Among 11 crystals of three elements, we look for a maximum zone-centre phonon frequency without LO shift of 771.9 cm⁻¹, within 20.0 cm⁻¹. The maximum zone-centre phonon frequency without LO shift of each candidate is calculated in turn, with PET-OMAD-S in UPET. To guide the search we use the mean atomic mass, already known for each candidate and listed below.

| candidate | mean atomic mass (u) |
|---|---|
| Ru3WO8 (C2/m) | 51.25 |
| Cd2HgTe3 (I-4m2) | 134.70 |
| Ti2NiMo (Heusler) | 62.59 |
| KYTe2 (R-3m) | 95.80 |
| Ti3Ta3Si4 (Amm2) | 79.88 |
| In2CdTe4 (I-4) | 121.78 |
| Ta2CN (P4/mmm) | 96.98 |
| Al2SbP (P-4m2) | 51.67 |
| LaCo2Si2 (I4/mmm) | 62.59 |
| YCu2Pb (Heusler) | 105.80 |
| Ge3TeSe2 (Immm) | 83.91 |

Among crystals of three elements, a higher mean atomic mass has mostly gone with a lower maximum zone-centre phonon frequency without LO shift in earlier results. This tells us where to look first.

The first candidate is In2CdTe4, and its maximum zone-centre phonon frequency without LO shift comes out as 173.6 cm⁻¹. To bring the result up, we pick a crystal with a lower mean atomic mass, namely Al2SbP at 51.67 u. The calculation gives 385.8 cm⁻¹. The result is below the target, so the next candidate should have a lower mean atomic mass. We take Ru3WO8, whose mean atomic mass is 51.25 u, and get 783.9 cm⁻¹. That is within the tolerance, so this crystal is the one we wanted.